Finding the share of In replaced by Al that gives InO (I4/mmm) a chosen lattice parameter c

For InO (I4/mmm), we want to find the share of In replaced by Al at which the lattice parameter c comes to 8.8670 Å, within 0.0700 Å. We answer this with calculations using B3PW91 in VASP. It helps to know from the start that runs are possible only at 0, 25, 50, 75 and 100 % and at no setting in between.

The first run, at 0 %, gives 9.4970 Å. With 25 %, the next run gives 9.3312 Å. We chose this setting because the first run, made at one end of the range, gave a value that was too high, which leaves only the settings on one side. The last two runs define a straight line, and that line reaches the target near 95 %. The closest setting on offer is 100 %. It gives 8.2939 Å. A linear estimate from the last two runs puts the target at about 59 %. The nearest setting we can use is 50 %, which gives 9.0987 Å. If we draw a straight line through the last two results, it meets the target at roughly 64 %. We take the closest available setting, 75 %, and get 8.7286 Å. The search stops here with no match. A straight line between the results for 50 % and 75 % reaches 8.8670 Å at about 66 %, but those two neighbouring settings are the nearest we can use, and neither result is within the tolerance. The closer one is 75 %, at 8.7286 Å.